This search finds the biaxial strain in the (0001) plane for which MoSe2 (P6_3/mmc) reaches a minimum direct gap of 1.22 eV, with a tolerance of 0.02 eV. Runs use LDA in CP2K. Only the following settings are available for runs: -1.5, 0, +1.5 and +3 %.

The search begins at 0 %, with a result of 1.51 eV.

Above target, direction unknown. Next run at +3 %: 1.23 eV. This is close enough to 1.22 eV. The search is complete.